Which of 9 crystals of space group I-4m2 that contain oxygen has a maximum zone-centre phonon frequency without LO shift of 646.0 cm⁻¹, within 20.0 cm⁻¹? I calculate the maximum zone-centre phonon frequency without LO shift with MACE-MPA-0 in MACE, one candidate at a time.

From earlier calculations I already have the mean nearest-neighbour distance for every candidate:

```
candidate,mean nearest-neighbour distance (Å)
HfGe2SnO8,1.826
YNbSi2O8,1.740
LuScTa2O8,1.914
InSnO4,2.102
TiAg2PbO4,2.151
LuNbSiGeO8,1.776
YNbO4,2.045
CeGd2O3,2.328
TaSi2AsO8,1.726
```

For crystals of space group I-4m2 that contain oxygen, earlier results link a larger mean nearest-neighbour distance to a lower value of maximum zone-centre phonon frequency without LO shift in most cases. I pick candidates with this in mind.

The search begins with HfGe2SnO8. Its maximum zone-centre phonon frequency without LO shift is 863.8 cm⁻¹.

The result is above the target. Next is YNbO4, with a larger mean nearest-neighbour distance of 2.045 Å, which gives 634.9 cm⁻¹.

The result lies within the tolerance, so this crystal is the one sought.